## Strain along [11-20] under uniaxial stress as a means of setting the density of GaInO3 (R-3)

Using UPET at the PET-OMat-S level, we search for the strain along [11-20] under uniaxial stress at which GaInO3 (R-3) attains a density of 6.663 g/cm³, to within 0.006 g/cm³. The search is restricted to the discrete settings -4.5, -3, -1.5 and 0 %.

A first run is performed at -1.5 % and gives 6.676 g/cm³. The present value is too high. Because stretching a crystal usually lowers its density, the appropriate next setting is 0 %, and this yields 6.644 g/cm³. The target of 6.663 g/cm³ is bracketed by the neighbouring settings -1.5 % and 0 %, but both results lie outside the tolerance. The best available setting is -1.5 %, which gives 6.676 g/cm³, and a straight-line interpolation puts the target at approximately -0.9 %.